Crystals that contain zinc screened by formation energy

Task: among 11 crystals that contain zinc, find one with a formation energy of −0.336 eV/atom (tolerance 0.080 eV/atom). Method: r2SCAN-L, in VASP, one candidate per run.

Mean nearest-neighbour distance of the candidates, from earlier calculations:

| candidate | mean nearest-neighbour distance (Å) |
|---|---|
| MgScZn2 (Heusler) | 2.828 |
| Zn4CdSe3S2 (I-4m2) | 2.418 |
| ZnGeO3 (R-3) | 1.907 |
| Zn3TeS2 (P3m1) | 2.379 |
| Sc2ZnO4 (R3m) | 2.020 |
| HfZn2SnO6 (R3) | 2.039 |
| MgZnGe2As4 (I-4) | 2.470 |
| ZnGeAs2 (I-42d) | 2.456 |
| ZnBeO2 (I-42d) | 1.742 |
| ZnSiO3 (R-3) | 1.817 |
| ZnSnO3 (R-3) | 2.039 |

For crystals that contain zinc, earlier results indicate that mean nearest-neighbour distance and formation energy mostly rise together: a larger mean nearest-neighbour distance usually means a higher formation energy. The next candidate is picked on this basis.

First candidate: Zn4CdSe3S2, with a formation energy of −0.816 eV/atom. Since the last result is too low, the next candidate has a larger mean nearest-neighbour distance: MgZnGe2As4, at 2.470 Å, giving −0.260 eV/atom. This crystal is the one sought, and the search ends.